Calculations with r2SCAN, run in VASP 6.6.1, are used here to find the share of P replaced by As that brings the refractive index at 589 nm of MgP4 (P2_1/c) to 3.545 within 0.020. The search is confined to 0, 12.5, 50, 75 and 100 %, as these are the only settings at which runs can be made.

Starting at 50 %, the calculation gives 3.736. This lies above the target. A second run at 12.5 % is needed to find the direction, and it gives 3.596.

The last step went the right way but not far enough, so the next run goes further, to 0 %. It gives 3.553. With that, the target of 3.545 is met within the tolerance after three runs.

All the runs mentioned so far appear in the table below, listed in the order in which they were made.

| share replaced (%) | refractive index at 589 nm |
|---|---|
| 50 | 3.736 |
| 12.5 | 3.596 |
| 0 | 3.553 |